For NiPt4Mo2Si5 (Pm), the strain along [001] under uniaxial stress is adjusted until the calculated uniaxial stress lies within 0.40 GPa of -1.78 GPa. All runs use r2SCAN in VASP. Calculations are available only at the following settings: -2, -1, +1 and +2 %.

The first run, at +2 %, gives 3.77 GPa. Present result: too high. Relevant relation: more stretching needs more tensile stress. Next setting: -1 %. Result at -1 %: -1.97 GPa. With this result the target of -1.78 GPa is reached within the tolerance, and the search stops. Linear interpolation between the runs places the exact value of -1.78 GPa at about -0.90 %.